# Search among crystals that contain hydrogen for a given density

We search 9 crystals that contain hydrogen for a density of 6.9 g/cm³, within 0.2 g/cm³. One candidate is calculated at a time, with LDA in VASP.

Known mean atomic mass of each candidate:

```
candidate,structure,mean atomic mass (u)
CdPb2H6,I4/mmm,59
Ba2HN,R-3m,72
SrPbH4,P-6m2,50
LuH2,fluorite,59
CuPb2H6,I4/mmm,54
VH,rock salt,26
FeHS2,Pnnm,30
Li2H,CdI2 type,5
HgGeH6,Fm-3m,35
```

The choice follows a trend seen in earlier results for crystals that contain hydrogen. When the mean atomic mass is higher, the density is mostly higher too.

Candidate 1 is LuH2, with a result of 9.9 g/cm³. Above the target, so we move to a lower mean atomic mass. FeHS2 has 30 u and gives 4.5 g/cm³. The last two results give a linear estimate: a mean atomic mass of about 43 u. Of the candidates left, SrPbH4 is closest, at 50 u. It gives 6.9 g/cm³. This is the one that was looked for. The search stops after three runs.